**Required biaxial strain in the (001) plane for a given density of MgGeN2 (Pna2_1)**

For MgGeN2 (Pna2_1) I looked for the biaxial strain in the (001) plane that gives a density of 4.378 g/cm³, accepting a deviation of up to 0.007 g/cm³. The calculations were done with PBE in ABINIT. For this check, calculations are possible at -2.25, -1.5, -0.75 and 0 % only, and I cannot add intermediate settings.

The first run, at 0 %, gives 4.285 g/cm³. Status: the value is too low. From physics, stretching a crystal usually lowers its density. I therefore ran -0.75 % next, which returned 4.331 g/cm³.

The straight line through the last two results meets the target at about -1.52 %. At -1.5 %, the closest setting, the result is 4.378 g/cm³. The result is within tolerance of the target, so no further runs are needed. Total: three runs.